We search 11 crystals of three elements for one with a maximum zone-centre phonon frequency without LO shift of 538.8 cm⁻¹. A deviation of up to 10.0 cm⁻¹ is accepted. Each candidate is calculated in turn with PET-OMat-S in UPET.

The volume per atom of every candidate is known from earlier calculations. It is shown below.

| candidate | volume per atom (Å³) |
|---|---|
| PdIrSi2 (Pmm2) | 14.1 |
| TiNb2Al9 (C2/m) | 16.0 |
| Nb2Pd3Te8 (Pbam) | 28.6 |
| FeCoPt2 (Pmmm) | 13.1 |
| Mg6BiAs3 (R-3m) | 25.6 |
| Nb2WMo3 (Cmm2) | 16.6 |
| Ti4C3N (Pm-3m) | 10.0 |
| YCoS3 (cubic perovskite) | 17.9 |
| Ta2NbN3 (P-3m1) | 11.0 |
| TiRuO4 (Cmmm) | 10.8 |
| Ti2CoPt (P4/mmm) | 14.6 |

We use a rule from earlier results for crystals of three elements. In these crystals, the maximum zone-centre phonon frequency without LO shift mostly falls as the volume per atom rises. So a larger volume per atom points to a lower maximum zone-centre phonon frequency without LO shift.

PdIrSi2 is the first candidate. It gives a maximum zone-centre phonon frequency without LO shift of 385.6 cm⁻¹.

The value is too low. We therefore choose a crystal with a smaller volume per atom. That crystal is Ti4C3N, with 10.0 Å³. It gives 594.8 cm⁻¹.

The last two results define a straight line. That line reaches the target at a volume per atom of about 11.1 Å³. Of the candidates left, Ta2NbN3 is nearest (11.0 Å³). It yields 538.5 cm⁻¹.

This is within the tolerance of the target. This crystal is the one we were looking for.